The aim is to establish, by PBEsol calculations in VASP, the biaxial strain in the (0001) plane at which the volume per atom of Sc3In2N5 (R-3m) equals 11.388 Å³ to within 0.050 Å³. The settings that can be calculated are -3, -1.5, 0, +1.5 and +3 %. Values in between cannot be run.

At 0 % the result is 11.746 Å³.

Because stretching a crystal usually gives it more volume, a value that is too high points towards -3 %. That setting is run next and yields 11.238 Å³.

A straight line through the last two runs suggests -2.1 %. The nearest setting that can be used is -1.5 %, giving 11.491 Å³.

No available setting is acceptable. The results for -3 % and -1.5 %, adjacent in the range, lie either side of the target of 11.388 Å³ but both outside tolerance. -1.5 % gives the nearer value, 11.491 Å³, and linear interpolation suggests about -2.1 %.